We look for a crystal among 11 films with (11-20) faces that contain sulfur with a minimum direct gap of 3.8 eV, to within 0.1 eV. Each run covers one candidate, with PBEsol in Quantum ESPRESSO. Earlier calculations give the following mean nearest-neighbour distance for the candidates:

\begin{tabular}{lrrr}
\hline
candidate & crystal structure & film & mean nearest-neighbour distance (Å) \\
\hline
Sn5Se4S(11-20) & R-3m & 8.4 Å & 2.726 \\
Zn3BeSeS3(11-20) & R3m & 3.8 Å & 2.172 \\
InAgSeS(11-20) & R3m & 3.8 Å & 2.368 \\
SnPb4Te3S2(11-20) & R-3m & 8.8 Å & 2.859 \\
CdPb3S4(11-20) & R-3m & 4.1 Å & 2.626 \\
CdS(11-20) & wurtzite & 6.2 Å & 2.470 \\
Ba2SO(11-20) & R-3m & 8.3 Å & 2.608 \\
Cd5TeSeS3(11-20) & R3m & 6.4 Å & 2.532 \\
ZnPbS2(11-20) & R3m & 5.8 Å & 2.383 \\
Pb5Se2S3(11-20) & R-3m & 4.2 Å & 2.729 \\
ZnBe3Se2S2(11-20) & R3m & 3.6 Å & 2.085 \\
\hline
\end{tabular}

Earlier results for films with (11-20) faces that contain sulfur show that those with a larger mean nearest-neighbour distance mostly have a smaller minimum direct gap. This guides the choice.

We start with CdS(11-20). Its minimum direct gap comes out as 2.0 eV.

This is too low, so next is a crystal with a smaller mean nearest-neighbour distance: ZnBe3Se2S2(11-20), with 2.085 Å. It gives 3.8 eV.

This is the crystal that was looked for, and the search ends.